## Energy above the undeformed crystal of TiB2 (P6/mmm) as a function of shear strain ε_xz

Question: at which shear strain ε_xz does the energy above the undeformed crystal of TiB2 (P6/mmm) reach 8.3 meV/atom, within 0.6 meV/atom? We answer this with PBEsol calculations in the unnamed code. Runs can be done at +0.29, +0.57, +0.86, +1.14, +1.43, +1.71 and +2 % and nowhere else. Any answer has to come from one of these settings.

Starting point: +0.57 %. This gives 0.9 meV/atom. The search stands at a value that is too low. It is known that the energy rises as the crystal is deformed further. Following that, the next setting is +0.86 %. It gives 2.1 meV/atom. The last change helped but did not reach the target. We go further, to +1.14 %, and get 3.8 meV/atom. The last step went the right way but not far enough. The next run is further on, at +1.43 %. It gives 5.9 meV/atom. The direction was right, but the step was too small. The next run is at +1.71 %, and it gives 8.4 meV/atom. That is close enough to 8.3 meV/atom. We stop after five runs.

The runs above are summed up in the next table. Rows follow the order of the runs.

```
strain (%),energy above the undeformed crystal (meV/atom)
0.57,0.9
0.86,2.1
1.14,3.8
1.43,5.9
1.71,8.4
```